Finding the share of C replaced by N that gives SiSnC2 (P-4m2) the wanted lattice parameter a

The task here is to find the share of C replaced by N at which SiSnC2 (P-4m2) has a lattice parameter a of 3.3047 Å, allowing 0.0010 Å either way. The calculations use PET-MAD-S 1.6 in UPET. The settings at which I am able to carry out runs are 0, 6.25, 12.5 and 25 %.

At 12.5 % the calculation gives 3.2935 Å. The value so far is too low, but I do not yet know which way to go. A second run at 6.25 % gives 3.2983 Å.

Going in the same direction, I try 0 % next, since the last step did not go far enough. It gives 3.3042 Å. I have reached the target of 3.3047 Å: 0 % gives 3.3042 Å, and the search needed three runs.